One candidate at a time, the mean nearest-neighbour distance of 10 crystals that contain zirconium is calculated with optB88-vdW in SIESTA until one lies within 0.0300 Å of 2.8769 Å.

Known in advance, the mean atomic mass of the candidates is shown below.

```
candidate,structure,mean atomic mass (u)
ZrSnS4,Imma,56.36
ZrMoP2,Imm2,62.28
ZrPtSi,Pnma,104.80
Sr2ZrHfO6,C2/m,54.09
ZrWTe2S2,P-6m2,99.06
ZrNbNi4Si4,Cmmm,53.12
Zr2TiSiO8,C2/m,32.20
ZrS2,P6_3mc,51.78
ZrIr3,Cu3Au type,166.97
Zr3Au4Pb2,P-62m,163.99
```

Earlier results for crystals that contain zirconium show that those with a higher mean atomic mass mostly have a larger mean nearest-neighbour distance, and this guides the choice.

A first calculation, for ZrSnS4, yields a mean nearest-neighbour distance of 2.5945 Å. With the result too low, ZrPtSi is chosen for its higher mean atomic mass of 104.80 u. It yields 2.5991 Å. Since the result is below the target, the next candidate has a higher mean atomic mass. The choice is Zr3Au4Pb2 (163.99 u), which gives 2.8786 Å. With this result, the crystal sought has been found.